### Which crystal fits? A target density among crystals that contain iron

We search 11 crystals that contain iron for a density of 12.3 g/cm³, within 0.3 g/cm³. Each candidate needs its own calculation. These use SevenNet-l3i5 in SevenNet 0.13.0. The following table gives the known mean atomic mass of every candidate.

| candidate | structure | mean atomic mass (u) |
|---|---|---|
| Mg2FeNiF8 | Immm | 26.3 |
| FeNi6Pt | P4/mmm | 75.4 |
| Ta3Nb3Fe7 | R3m | 93.3 |
| YFeCo | Imma | 67.9 |
| Fe2B | I4/mcm | 40.8 |
| Fe2Co3Ni | Pmm2 | 57.9 |
| MnFeNiPd | Pmmm | 69.0 |
| Mg6FeNiO8 | Fm-3m | 24.3 |
| FeCo2Pt | P2/m | 92.2 |
| FeCoNi | P3m1 | 57.8 |
| AlFe2B2 | Cmmm | 32.1 |

The choice is guided by earlier results for crystals that contain iron. In those, the mean atomic mass and the density mostly increase together. A higher mean atomic mass therefore points to a higher density.

We start with FeNi6Pt. The result is 11.0 g/cm³. The last result is too low. We therefore try FeCo2Pt, whose mean atomic mass of 92.2 u is higher. This gives 12.1 g/cm³. The target of 12.3 g/cm³ is met by FeCo2Pt, with 12.1 g/cm³. In total we made two runs.